**On the biaxial strain in the (11-20) plane required for a specified mean nearest-neighbour distance in Si3N4 (P6_3/m)**

The aim is to determine the biaxial strain in the (11-20) plane at which the mean nearest-neighbour distance of Si3N4 (P6_3/m) reaches 1.7469 Å to within 0.0005 Å. The question is addressed through calculations with PBEsol in VASP. Runs were possible at 0, +0.75, +1.5 and +2.25 % only, and the discussion below is confined to these settings.

Beginning at 0 %, the first run returns 1.7365 Å. At +1.5 %, the calculation gives 1.7436 Å. This setting was selected because the preceding value was too low and because stretching a crystal usually moves its atoms apart. Drawing a straight line through the two most recent results, the target would be met at approximately +2.20 %. The calculation is therefore made at +2.25 %, the nearest available setting, and gives 1.7467 Å. The deviation from the target is within the tolerance. The search is accordingly complete after three runs.

For reference, the following table lists every run in the sequence in which it was performed.

| strain (%) | mean nearest-neighbour distance (Å) |
|---|---|
| 0 | 1.7365 |
| 1.5 | 1.7436 |
| 2.25 | 1.7467 |